This record asks which of 10 crystals with the zinc-blende structure has an effective hole mass of 0.243 mₑ, to within 0.020 mₑ. The effective hole mass is calculated for one candidate at a time with WC in GPAW. Previous calculations supply the minimum direct gap of each candidate, shown in the table that follows.

```
candidate  minimum direct gap (eV)
SiSn                          0.61
SiC                           4.47
InP                           0.54
SiGe                          1.54
BN                            8.84
AlP                           3.12
BP                            3.40
GaP                           1.63
ZnO                           0.60
AlAs                          1.86
```

Earlier results for crystals with the zinc-blende structure show that those with a larger minimum direct gap mostly have a larger effective hole mass, and this guided the choice of candidates.

Starting with InP, the calculated effective hole mass is 0.110 mₑ.

As the result falls short of the target, the next candidate has a larger minimum direct gap. AlP (3.12 eV) yields 0.344 mₑ.

Taking the last two results as points on a straight line places the target at a minimum direct gap near 2.01 eV. With 1.86 eV, AlAs is the nearest remaining candidate. It gives 0.230 mₑ.

The result lies within the tolerance, which makes this the crystal being looked for.